Target: bulk modulus of 60 GPa, tolerance 1 GPa, among 9 crystals of space group I-42d that contain arsenic. Bulk modulus is computed per candidate, using MACE-MPA-0 in MACE.

For each candidate, mean nearest-neighbour distance is already known from earlier calculations:

```
candidate,mean nearest-neighbour distance (Å)
ZnSnAs2,2.5333
CdSnAs2,2.6652
Y2AsPO8,1.7031
MgSiAs2,2.4483
In2AsP,2.6077
MgSnAs2,2.6412
CdGeAs2,2.5324
CuSnAs2,2.4606
MgGeAs2,2.5166
```

Earlier results for crystals of space group I-42d that contain arsenic show that a larger mean nearest-neighbour distance mostly comes with a lower bulk modulus. This guides the choice of candidate.

Starting point MgGeAs2, result 56 GPa. Result too low. Next candidate MgSiAs2, mean nearest-neighbour distance 2.4483 Å, smaller than before. Result 69 GPa. Linear estimate: mean nearest-neighbour distance near 2.4956 Å. CuSnAs2, at 2.4606 Å, is nearest among those left and gives 60 GPa. This crystal is the one the search was looking for.